The aim is to find, among 9 crystals that contain nitrogen, one with an electronic permittivity of 9.466 (tolerance 0.200). Each candidate is calculated in turn with LDA in the unnamed code.

Below are the minimum direct gaps of the candidates, as found in earlier calculations.

```
candidate          minimum direct gap (eV)
Y2ScInN4 (R-3m)                        1.4
Ge3N4 (P31c)                           2.5
Al2GaInN4 (I-4)                        2.3
AlN (zinc blende)                      4.4
Sc3GaInN5 (R3m)                        1.6
H4NF (P6_3mc)                          6.4
AlN (wurtzite)                         4.4
GaAlN2 (P-4m2)                         3.1
Al3BN4 (P-43m)                         3.3
```

Earlier results for crystals that contain nitrogen show that those with a larger minimum direct gap mostly have a lower electronic permittivity, which guides the choice.

The first candidate is AlN (zinc blende), with an electronic permittivity of 4.578.

Too low. Next is Y2ScInN4, with the smaller minimum direct gap of 1.4 eV, giving 9.857.

The last two results, joined by a straight line, suggest a minimum direct gap of roughly 1.6 eV. The remaining candidate nearest to it, Sc3GaInN5 at 1.6 eV, yields 9.363.

The target, 9.466, is met within tolerance, so the search ends with this crystal after three runs.